Matching a target effective electron mass within crystals that contain sulfur

The aim is to find, among 12 crystals that contain sulfur, a crystal whose effective electron mass is within 0.010 mₑ of 0.531 mₑ. Each candidate is calculated in turn with rev-vdW-DF2 in VASP 6.6.1. From earlier calculations, the candidates have the following band gaps.

| candidate | structure | band gap (eV) |
|---|---|---|
| HfPtS4 | P2/m | 0.7 |
| GeSeS | Pc | 1.2 |
| ZnPbSeS | P6_3mc | 0.6 |
| MoS2 | P6_3/mmc | 0.8 |
| AlSiPS | P3m1 | 0.9 |
| PbSnS2 | R3m | 0.7 |
| Ge8Te2Se3S3 | Pm | 0.4 |
| Hg3SO6 | P3_121 | 0.5 |
| SiS2 | P2_1/c | 2.9 |
| WS2 | P6_3/mmc | 1.0 |
| Ge5Sn3Se5S3 | Pm | 0.7 |
| Sn3Se5S | P3m1 | 0.4 |

Earlier results for crystals that contain sulfur show that those with a larger band gap mostly have a larger effective electron mass, which guides the choice. First, Ge8Te2Se3S3 is calculated, giving 0.262 mₑ. This is too low, so a crystal with a larger band gap follows: WS2 (1.0 eV), which gives 0.529 mₑ. This crystal matches the target of 0.531 mₑ within tolerance and is the one sought, found after two runs.